### Minimum direct gap across single layers

Search among 11 single layers for one with a minimum direct gap of 3.55 eV, with a tolerance of 0.06 eV. The minimum direct gap of each candidate is calculated in turn, with r2SCAN+D3(BJ) in the unnamed plane-wave code.

Known mean nearest-neighbour distances of the candidates, taken from earlier calculations:

```
candidate   mean nearest-neighbour distance (Å)
W2TeS3                                   2.4538
NbReMoS6                                 2.3993
As2Te2S                                  2.7521
TiPt2Se3S3                               2.4472
GeSn2Se5S                                2.5840
MoS2                                     2.4022
GaBiTe3                                  2.9138
CaCl2O4                                  1.6971
LuBiS2O                                  2.4362
Ga2TeSe                                  2.4969
SiS2                                     2.3028
```

Earlier results for single layers show that those with a larger mean nearest-neighbour distance mostly have a smaller minimum direct gap. This guides the choice among the candidates.

TiPt2Se3S3 is calculated first and gives 0.46 eV. The result lies below the target, so the search moves to a smaller mean nearest-neighbour distance. SiS2, at 2.3028 Å, gives 2.42 eV. Below target, so the next pick is CaCl2O4, whose mean nearest-neighbour distance, 1.6971 Å, is smaller. Result: 3.54 eV. Close enough to 3.55 eV. This crystal is the one, found after three runs.